For Mo (bcc), which share of Mo replaced by V brings the linear thermal expansion coefficient at 300 K to 8.2 ×10⁻⁶/K, within 0.2 ×10⁻⁶/K? We calculate it with r2SCAN, using VASP. The available runs are at 0, 25, 50, 75 and 100 % only.

At 25 % the result is 5.1 ×10⁻⁶/K. The value falls short, but one run gives no direction. At 0 % we get 4.9 ×10⁻⁶/K. The last step moved away from the target. At 75 %, on the opposite side, we get 7.2 ×10⁻⁶/K. Right direction, too short a step. At 100 %, further on, we get 8.1 ×10⁻⁶/K. That is within the tolerance, so the search stops here.